For Ga4As3P (P3m1), we look for the pressure that brings the lattice parameter a to 3.93 Å, within 0.01 Å. Each run uses PET-OMat-S in UPET. We can only run calculations at 0, 1.5, 3, 4.5 and 6 GPa, so those are the settings we have to work with.

We start at 3 GPa and get 3.95 Å. Right now we are too high. Here the physics helps: pressure usually shortens the lattice parameters. That points us to 4.5 GPa, which gives 3.93 Å. That falls inside the tolerance around the target, and we are done after two runs.